## Searching films that contain hydrogen for a set ionisation energy

Which of 10 films that contain hydrogen had an ionisation energy of 3.08 eV, within 0.10 eV? We calculated one candidate after another with r2SCAN in the unnamed code. From earlier calculations, the candidates had the following values of band gap:

| candidate | crystal structure | film | band gap (eV) |
|---|---|---|---|
| Rb3B3H8F4(001) | – | 10 Å, F at the surface | 5.973 |
| NaH(110) | rock salt | 6.8 Å | 3.465 |
| MgH2(001) | rutile | 13.5 Å | 3.976 |
| InHO2(110) | Pmn2_1 | 13.6 Å | 2.147 |
| LaH3(110) | Fm-3m | 7.8 Å | 1.488 |
| H4NF(10-10) | P6_3mc | 11.3 Å | 6.395 |
| NaHO(010) | P2_1/m | 6.7 Å | 3.290 |
| LiH(110) | rock salt | 5.7 Å | 3.910 |
| RbBH4(001) | – | 10 Å, H at the surface | 6.378 |
| SrCdSnH2(11-20) | P3m1 | 11.9 Å | 0.529 |

In earlier results for films that contain hydrogen, the ionisation energy was mostly higher when the band gap was larger. The candidates were chosen with this in mind.

For the first candidate, NaHO(010), the ionisation energy came out as 4.41 eV. The result was above the target, so LaH3(110) came next, at a smaller band gap of 1.488 eV. It gave 3.13 eV. This was the crystal being looked for, and the search ended there.